The volume per atom of BaS (rock salt) is to be brought to 31.2 Å³ (tolerance 0.1 Å³) by varying the pressure. Each run uses r2SCAN in VASP. The calculations can be done at 0, 1, 2 and 3 GPa and at no other settings.

Run 1, at 1 GPa, gives 32.4 Å³.

Value too high at this point. Because pressure lowers the volume per atom, the correction points toward 3 GPa. Run at 3 GPa: 31.2 Å³.

The target was 31.2 Å³, and this result is within tolerance. Done.